To find the strain along [010] under uniaxial stress at which WMoO6 (Amm2) has a mean nearest-neighbour distance of 1.8278 Å (within 0.0004 Å), I did a series of PET-OMat-S runs with UPET 0.3.1. I should mention that I'm limited to -1.5, 0, +1.5 and +3 %, and runs at any other setting aren't possible.

At 0 %, the starting point, the result was 1.8309 Å.

Too high, then, though from one point there's no telling which way to go. I therefore did a second run at +1.5 %, which came out at 1.8279 Å. That falls within the tolerance, so no further runs were needed.